### Searching crystals of space group P-4m2 for a target maximum zone-centre phonon frequency without LO shift

The aim is to find, among 14 crystals of space group P-4m2, one with a maximum zone-centre phonon frequency without LO shift of 470.26 cm⁻¹, within 20.00 cm⁻¹. Candidates are calculated one by one with PET-MAD-S 1.6 in UPET. From earlier calculations, the candidates have the following volumes per atom:

| candidate | volume per atom (Å³) |
|---|---|
| Sn2PbP2 | 25.16 |
| GaAlAs2 | 22.88 |
| ScGaN2 | 12.90 |
| GaAlN2 | 10.90 |
| ZrTiO4 | 10.62 |
| B2SbAs | 15.82 |
| Al4Sb3P | 27.05 |
| GaInBi2 | 35.21 |
| SiGeSn2 | 28.17 |
| Ca3Hf3Cd2C2 | 20.89 |
| Hf2CuAuSi4 | 15.87 |
| GaAlP2 | 20.39 |
| GeSn2Pb | 33.63 |
| Cu2AsF | 15.23 |

Within crystals of space group P-4m2, earlier results indicate that the maximum zone-centre phonon frequency without LO shift is mostly lower where the volume per atom is larger. This guides which candidate comes next.

Candidate one is Cu2AsF, at 284.49 cm⁻¹.

A smaller volume per atom should raise the result, so ZrTiO4 (10.62 Å³) follows and gives 682.27 cm⁻¹.

A linear estimate gives a volume per atom of about 13.08 Å³ for the target. Among those left, ScGaN2 with 12.90 Å³ is closest, and its value is 649.75 cm⁻¹.

After three runs, the search stops without a result. The results and the search rule place the wanted volume per atom between 12.90 Å³ and 15.23 Å³. None of the untried candidates lies in this interval. The nearest value came from ScGaN2: 649.75 cm⁻¹.